A search over crystals of space group P-43m that contain phosphorus for a given longitudinal speed of sound

The question here is which of 11 crystals of space group P-43m that contain phosphorus has a longitudinal speed of sound of 6.1 km/s, within 0.2 km/s. The longitudinal speed of sound is calculated with PBEsol in VASP, one candidate at a time. The table below gives the known mean atomic mass of each candidate.

| candidate | mean atomic mass (u) |
|---|---|
| GaIn3P4 | 67.26 |
| Li4Zn4Sb3P | 57.13 |
| In4SbP3 | 84.25 |
| Li4Zn4As3P | 45.42 |
| In4As3P | 89.38 |
| Al4P3N | 26.86 |
| In4AsP3 | 78.39 |
| In4BiP3 | 95.15 |
| Li4Mg4As3P | 31.73 |
| Al3GaP4 | 34.32 |
| Al3BP4 | 26.96 |

Earlier results for crystals of space group P-43m that contain phosphorus show that those with a higher mean atomic mass mostly have a lower longitudinal speed of sound, so I used that to guide the choice.

First came In4AsP3. Its longitudinal speed of sound came out at 4.6 km/s. The value is too low, so the next choice was Li4Zn4Sb3P, whose mean atomic mass is lower at 57.13 u. It came out at 4.4 km/s. Here the rule of thumb failed: Li4Zn4Sb3P moved the result away from the target. Other things besides the mean atomic mass play a part, and the search went on. Since the result is below the target, I moved to a lower mean atomic mass and took Li4Mg4As3P (31.73 u), which gave 6.1 km/s. That matches the target of 6.1 km/s within the tolerance, so this is the crystal I was looking for. It took three runs to find it.